Search among 13 crystals that contain tantalum for a density of 10.43 g/cm³ within 0.40 g/cm³, calculating one candidate at a time with PET-OMAD-S in UPET. The candidates, with mean atomic mass as already known:

| candidate | structure | mean atomic mass (u) |
|---|---|---|
| Ta3Nb4N7 | C2/m | 72 |
| ScTaZnAs | Pmmn | 92 |
| TiTaCN | P4/mmm | 64 |
| Ta2O5 | Pbam | 63 |
| TiTaNbC3 | I4mm | 60 |
| HfTaC2 | C2/m | 96 |
| HfTa2CN2 | P3m1 | 97 |
| TaNbO5 | Pm | 51 |
| TiTa2NbSi8 | C222 | 61 |
| Hf2Ta2CN3 | P-6m2 | 97 |
| TaN | WC type | 97 |
| TaAl2W5 | P-4m2 | 144 |
| Ta2Nb3C5 | R-3m | 70 |

Earlier results for crystals that contain tantalum show that those with a higher mean atomic mass mostly have a higher density. This guides the choice.

HfTa2CN2 first: 14.66 g/cm³. The result is too high, so TiTaCN follows, its mean atomic mass lower at 64 u. Result 10.36 g/cm³. This is the crystal sought, found after two runs.